Which of 12 crystals that contain scandium has a mean nearest-neighbour distance of 2.77 Å, within 0.03 Å? To answer this, candidates are calculated one after another using PET-OMat-S in UPET 0.3.1. The search is guided by the mean atomic mass, which is already known for all candidates:

```
candidate            mean atomic mass (u)
ScVW (Imma)                          93.2
ScTaPd2Pb2 (R3m)                    142.2
ScAgC2 (P4/nmm)                      44.2
ScFe2 (cubic Laves)                  52.2
ScAl2InN4 (I-42m)                    33.7
ScAuGe (P4_222)                     104.9
Sc4Al3N7 (C2/m)                      25.6
Sc6AlIn3N10 (Amm2)                   39.1
YSc2InN4 (Pmmm)                      43.7
ScGa3In2N6 (Cm)                      47.3
La7Sc (P-6m2)                       127.2
YSc2Ga2N5 (R-3m)                     38.8
```

Earlier results for crystals that contain scandium show that those with a higher mean atomic mass mostly have a larger mean nearest-neighbour distance, and this guides the choice of candidates. The search starts with ScFe2, which gives 2.60 Å. The value falls short of the target, so the next candidate should have a higher mean atomic mass. ScVW, at 93.2 u, gives 2.79 Å. This crystal is therefore the one being looked for.